**Matching a target maximum gap near the Fermi level within indium-doped crystals**

Which of 12 indium-doped crystals has a maximum gap near the Fermi level of 1.792 eV, within 0.100 eV? Runs with LDA in VASP test one candidate at a time. The candidates and their distance to the site's neighbours, as known from earlier calculations, are as follows.

| candidate | crystal structure | defect | mean distance to neighbours (Å) |
|---|---|---|---|
| ZnCdSeS | P3m1 | In-doped, cell of 36 atoms | 2.5695 |
| BaCdAsF | P4/nmm | In-doped, cell of 32 atoms | 2.9526 |
| Si3N4 | I-43d | In-doped, cell of 28 atoms | 2.0512 |
| Mg2SiGeO6 | R3 | In-doped, cell of 40 atoms | 2.0938 |
| Ge3Sn3N8 | Pm | In-doped, cell of 28 atoms | 2.0576 |
| SiGeSn2O8 | C2/m | In-doped, cell of 36 atoms | 2.0972 |
| ZnCd3S4 | P-43m | In-doped, cell of 32 atoms | 2.5068 |
| MgGa2O4 | spinel | In-doped, cell of 28 atoms | 2.0774 |
| SnSiO4 | Cmmm | In-doped, cell of 24 atoms | 2.0860 |
| Cd6TeSe5 | R3 | In-doped, cell of 24 atoms | 2.7284 |
| ZnGeP2 | I-42d | In-doped, cell of 40 atoms | 2.4968 |
| Si3Ge3N8 | C2 | In-doped, cell of 28 atoms | 2.0430 |

The choice uses a trend seen before in indium-doped crystals. Crystals of this kind with a larger distance to the site's neighbours mostly have a smaller maximum gap near the Fermi level. In-doped ZnCd3S4 is calculated first. The maximum gap near the Fermi level is 1.042 eV. Too low. So the next candidate has a smaller distance to the site's neighbours. This is In-doped ZnGeP2, at 2.4968 Å. Result: 1.037 eV. This step went away from the target, although the rule of thumb said otherwise. So the distance to the site's neighbours does not explain everything. In-doped ZnGeP2 is set aside, and the search continues. With the result too low, In-doped SiGeSn2O8 is calculated next, as its distance to the site's neighbours of 2.0972 Å is smaller. The value obtained is 1.764 eV. This crystal is the one sought. The search ends.